# A search of crystals that contain platinum by maximum zone-centre phonon frequency without LO shift

Among 12 crystals that contain platinum, I searched for one with a maximum zone-centre phonon frequency without LO shift of 261.36 cm⁻¹, within 20.00 cm⁻¹. The calculations used PET-OMAD-S in UPET 0.3.1, one candidate per run.

Here is the mean nearest-neighbour distance of each candidate, taken from earlier calculations.

```
candidate          mean nearest-neighbour distance (Å)
Pt2SiGe (Pmn2_1)                                 2.459
LiZnPt6 (P4/mmm)                                 2.709
PtRe (Pmma)                                      2.677
AlCuPt (Imm2)                                    2.605
HfPtRuSi2 (I-4m2)                                2.462
Pt2NCl (P-4m2)                                   2.123
Mg2Pt3O8 (P6_3mc)                                2.001
Al2InPt (P-3m1)                                  2.571
Li2GaPt (F-43m)                                  2.593
LiCdPt6 (P4/mmm)                                 2.709
CaHfPt2 (Amm2)                                   2.775
PtPb4 (Ccce)                                     2.886
```

For crystals that contain platinum, earlier results link the two properties in opposite directions. Those with a larger mean nearest-neighbour distance mostly have a lower maximum zone-centre phonon frequency without LO shift. I picked candidates on that basis. The search began with LiCdPt6. That gives 390.52 cm⁻¹. The value is too high. Next came PtPb4, with a larger mean nearest-neighbour distance of 2.886 Å. That gives 110.60 cm⁻¹. A straight line through the last two points suggests a mean nearest-neighbour distance of about 2.791 Å. So I took CaHfPt2, at 2.775 Å, the closest remaining match. That gives 251.05 cm⁻¹. That settles it, after three runs in total.